**Crystals of space group P3m1 that contain antimony: selection by elastic constant C11**

Candidates are drawn from 9 crystals of space group P3m1 that contain antimony, and for each in turn the elastic constant C11 is calculated with PBEsol in GPAW 26.7.0. The aim is a value of 77.3 GPa, within 2.0 GPa.

Earlier calculations give the volume per atom of every candidate, as set out in the following table.

\begin{tabular}{lr}
\hline
candidate & volume per atom (Å³) \\
\hline
B2SbAs & 15.635 \\
AlIn3Sb4 & 32.981 \\
Al3Ga3SbAs5 & 23.909 \\
InAlSb2 & 31.549 \\
GaAlSb2 & 28.811 \\
Al3SbAs2 & 24.942 \\
Ca2SbCl & 33.024 \\
Ga2SbAs & 25.761 \\
Al2SbAs & 25.924 \\
\hline
\end{tabular}

Among crystals of space group P3m1 that contain antimony, a larger volume per atom has mostly gone with a lower elastic constant C11 in earlier results, and the choice is guided by this.

For Al2SbAs, the first candidate, the elastic constant C11 comes out at 107.7 GPa. With the result above the target, GaAlSb2 follows, having a volume per atom of 28.811 Å³, which is larger. Its result is 97.3 GPa. The result exceeds the target. The next candidate is therefore InAlSb2, whose volume per atom is larger at 31.549 Å³, and it yields 86.8 GPa. The value lies above the target, so AlIn3Sb4, whose volume per atom of 32.981 Å³ is larger, is calculated next, giving 76.2 GPa. This crystal meets the target within the tolerance and is the one sought, found after four runs.